Biaxial strain in the (0001) plane as a control parameter for the volume per atom of SiC (P6_3mc)

At which biaxial strain in the (0001) plane does the volume per atom of SiC (P6_3mc) reach 10.74 Å³, within 0.06 Å³? This section answers the question with PBEsol+D3 calculations in GPAW. Calculations are available only at -3, -1.5, 0, +1.5 and +3 %.

The search starts at 0 %, where the result is 10.34 Å³. So far the value is too low. It is known that stretching a crystal usually gives it more volume. The next run accordingly used +1.5 % and obtained 10.61 Å³. Since the last step did not go far enough, the setting is advanced to +3 %, which yields 10.90 Å³. No available setting meets the tolerance. The results for +1.5 % and +3 %, which are neighbours, bracket the target of 10.74 Å³ without reaching it. Of the two, +1.5 % comes closest at 10.61 Å³. Linear interpolation places the target at about +2.2 %.